We want the strain along [100] under uniaxial stress at which the transverse strain of Ag2SnPbS4 (C2/m) comes to -0.6 %, give or take 0.1 %. Calculations with PET-MAD-S 1.6 in UPET should tell us. The settings available for runs are -1.6, -0.8, +0.8 and +1.6 %, and only those.

Starting point: -0.8 %, which gives 0.3 %.

So far the result is too high. We know that a crystal that is stretched in one direction usually shrinks across it, so that points to +1.6 % as the next setting. It gives -0.6 %. Close enough to the target of -0.6 %, so we are done after two runs.